The aim is to identify, among 8 crystals with the zinc-blende structure, one with a Young's modulus of 128.03 GPa (within 10.00 GPa), calculating candidates one after another with PW91 in VASP.

Listed below is the mean nearest-neighbour distance for each candidate, as known from earlier calculations.

| candidate | mean nearest-neighbour distance (Å) |
|---|---|
| AlAs | 2.481 |
| BAs | 2.087 |
| AlN | 1.905 |
| SiC | 1.897 |
| GaAs | 2.489 |
| InAs | 2.679 |
| SiGe | 2.431 |
| CuI | 2.632 |

For crystals with the zinc-blende structure, earlier results indicate that the Young's modulus is mostly lower where the mean nearest-neighbour distance is larger. This relation was used to choose candidates.

The search opens with InAs, whose Young's modulus comes out at 63.61 GPa. Since the value falls short, a candidate with a smaller mean nearest-neighbour distance comes next. That is GaAs (2.489 Å), which gives 99.97 GPa. Joining the last two results by a straight line gives an estimated mean nearest-neighbour distance of about 2.342 Å, and SiGe, with 2.431 Å, is the closest candidate left. Its result is 131.92 GPa. This matches 128.03 GPa within the tolerance, and the search ends with this crystal.